Target: volume per atom of Sr2ZrRuO6 (I4/m) equal to 13.407 Å³ (tolerance 0.010 Å³). Varied: strain along [001] under uniaxial stress. Method: PBE, VASP. The data set contains runs at -2, -1, 0, +1 and +2 % and at no other settings.

At 0 %, the first calculation yields 13.288 Å³. +1 % is chosen next. The value so far is too low, and stretching a crystal usually gives it more volume. The run with +1 % gives 13.349 Å³.

A linear estimate based on the last two runs gives +2.0 %. The closest available setting is +2 %. It yields 13.409 Å³. This is within the tolerance, and the search ends.